NbP (I4_1md): finding the strain along [110] under uniaxial stress that gives the wanted volume per atom

Target: a volume per atom of 15.865 Å³ for NbP (I4_1md), within 0.010 Å³. To get there, the strain along [110] under uniaxial stress is changed and each run is calculated in VASP 6.6.1 with r2SCAN. We can set up runs at -1.6, -0.8, 0, +0.8 and +1.6 % and at no other setting.

First run at 0 %: 15.928 Å³. Current value too high. As stretching a crystal usually gives it more volume, -1.6 % is the setting to try now. It gives 15.795 Å³.

Drawing a straight line through the two latest results points to roughly -0.76 %. At -0.8 %, the nearest setting, the value is 15.859 Å³. With 15.859 Å³ at -0.8 %, the search ends.